**Minimum direct gap of ZnGeBr6 (R3) and the number of layers required for a given value**

This entry determines, by calculations with LDA in VASP, the number of layers that brings the minimum direct gap of ZnGeBr6 (R3) to 1.18 eV within 0.01 eV. The calculations start from structures relaxed beforehand with PBE+D3(BJ). The settings open to calculation are restricted to 1, 2, 3 and 5 layers.

A first run at 3 layers gives 1.26 eV. Since the result is too high and its trend with the setting is not yet known, a further run follows at 5 layers, with 1.18 eV. The result meets the target within the tolerance, and the search stops here, after two runs.